### Tuning the volume per atom of Al10WMo (P312) by biaxial strain in the (0001) plane

We want the biaxial strain in the (0001) plane at which Al10WMo (P312) has a volume per atom of 15.33 Å³, to within 0.05 Å³. To find it we run PBE in VASP 6.6.1 at several settings. Runs are possible only at -2, -1, 0, +1 and +2 %.

Our first setting is 0 %. It gives 15.47 Å³.

The value so far is too high. Since stretching a crystal usually gives it more volume, the next setting to try is −2 %, which gives 14.98 Å³.

From the last two runs, a straight line predicts the target at roughly −0.6 %. The nearest setting on offer is −1 %. It yields 15.22 Å³.

Between the neighbouring settings −1 % and 0 % the result passes through 15.33 Å³, but neither run lands within the tolerance. The nearest is −1 % with 15.22 Å³. A straight line between the two results puts the crossing at about −0.6 %. No setting is found.

All runs from the steps above are gathered here in order of execution.

```
strain (%)  volume per atom (Å³)
0                          15.47
−2                         14.98
−1                         15.22
```